This section asks which biaxial strain in the (0001) plane gives ScInN2 (P3m1) a volume per atom of 14.531 Å³, within 0.010 Å³, and answers it with PBEsol calculations in Quantum ESPRESSO 7.5. Calculations can be done at -1.5, -0.75, 0, +0.75 and +1.5 % and at no other setting.

A first calculation at 0 % yields 14.696 Å³. It is known that stretching a crystal usually gives it more volume. With the current value too high, the search continues at -0.75 %, which yields 14.617 Å³. The last two runs, joined by a straight line, point to about -1.57 %. At -1.5 %, the nearest setting available, the result is 14.528 Å³. With this value the target of 14.531 Å³ is met, and no further run is needed.